**Target Young's modulus within crystals of space group Cm: candidate search**

Sought is the crystal among 11 crystals of space group Cm with a Young's modulus of 105.7 GPa, within 3.0 GPa. The Young's modulus is calculated one candidate at a time with PET-OMat-S+D3(BJ) in UPET.

For each candidate, the volume per atom from previous calculations is shown in the table below.

```
candidate	volume per atom (Å³)
Mo2TeSeS2	19.425
ScAl2Ga2InN6	12.182
AlGaInSb3	30.913
AlGaInP3	21.868
AlGa5As2P4	21.034
AlGaIn4As3P3	25.083
AlGa2In2AsP4	22.636
Sc2Sb2Te3S3	26.635
Ga3In3Te2Se4	28.784
AlGa5Sb6	28.849
BiSbSe2S	26.619
```

For crystals of space group Cm, earlier calculations indicate that the Young's modulus is mostly lower where the volume per atom is larger. Candidates are selected with this in mind.

ScAl2Ga2InN6 is calculated first, giving 207.8 GPa. This is too high, so a crystal with a larger volume per atom is taken next: AlGa2In2AsP4, with 22.636 Å³. It gives 98.2 GPa. A straight line through the last two points meets the target at a volume per atom of about 21.921 Å³. The nearest remaining crystal is AlGaInP3 (21.868 Å³), which gives 103.7 GPa. The search among the crystals ends here, since this one fulfils the condition.